Screening crystals that contain strontium by band gap

Among 11 crystals that contain strontium, we look for one with a band gap of 2.424 eV, to within 0.200 eV. Each candidate is calculated in turn, with PBEsol in the unnamed plane-wave code. For reference, these are the formation energies of the candidates from earlier calculations.

```
candidate	structure	formation energy (eV/atom)
Sr2Ca2Sb2O	Imm2	-1.633
Sr2ClF3	R3m	-3.565
Sr3Ca3Nb2O8	Fmmm	-2.358
Sr4CaO5	I4/m	-2.839
SrSnP	P4/nmm	-0.779
SrHfAl2O6	P4/mmm	-3.003
SrZrNi4P4	C2/m	-0.920
Sr2TiGeO6	P-3m1	-2.599
SrHfO3	I4/mcm	-3.418
Sr2MnGeO6	P-3m1	-2.267
Sr2ZrPbO6	Fm-3m	-2.509
```

For crystals that contain strontium, earlier results suggest a simple rule: a higher formation energy mostly means a smaller band gap. We follow it here.

Starting with Sr3Ca3Nb2O8, we get 0.000 eV. The value is too low. Going to a lower formation energy, the next candidate is Sr2ClF3 at -3.565 eV/atom, giving 5.895 eV. Drawing a straight line through the two latest results, we expect the target near a formation energy of -2.854 eV/atom. We take Sr4CaO5 (-2.839 eV/atom) and get 3.257 eV. A straight line through the last two results puts the target at a formation energy of about -2.610 eV/atom. Of those left, Sr2TiGeO6 comes nearest (-2.599 eV/atom), and it gives 2.426 eV. Close enough to 2.424 eV. This crystal is the one we were after.